The aim was to find which of 12 crystals of space group Cc had a band gap of 4.016 eV, within 0.200 eV. The band gap was calculated for one candidate at a time with G0W0@PBE in VASP. Before these calculations, the structures had been relaxed with PBE.

The candidates, with their mean atomic mass as already known:

```
candidate  mean atomic mass (u)
AlInO3                    37.96
AlGaS3                    38.58
ScAlInN3                  38.13
SiGeN2O                   28.95
LiPSe2                    48.96
YAlO3                     32.78
AlGaSe3                   66.72
Si2CSO                    23.25
ZrSiN2O                   32.66
SiSnN2O                   38.16
TiSiN2O                   23.99
LiAsSe2                   59.95
```

Among crystals of space group Cc, earlier results had shown that the band gap was mostly smaller where the mean atomic mass was higher. The candidates were picked with this in mind. First, LiPSe2 was calculated: 1.629 eV. Since the value fell short of the target, SiGeN2O, with its lower mean atomic mass of 28.95 u, was taken next, giving 5.755 eV. By a straight line through the last two points, the target lay at a mean atomic mass of about 37.38 u. Among the remaining candidates AlInO3 was nearest (37.96 u) and gave 4.083 eV. This crystal met the target within the tolerance, so the search ended here.